At which shear strain between [1-100] and [0001] does Li3In2 (R-3m) have a mean nearest-neighbour distance of 2.8152 Å, within 0.0006 Å? We answer this question with PBEsol calculations in the unnamed plane-wave code. We can only run the calculations at 0, +1.5, +3 and +4.5 %.

We begin with a run at 0 %, which gives 2.8192 Å.

I start at one end of the range, and the result is too high. This leaves settings on one side only. With +3 %, the value becomes 2.8111 Å.

From a linear estimate based on the last two runs, we expect the target near +1.5 %. We run at +1.5 %, the closest available setting, and obtain 2.8151 Å.

The result falls within the tolerance, so no further run is needed.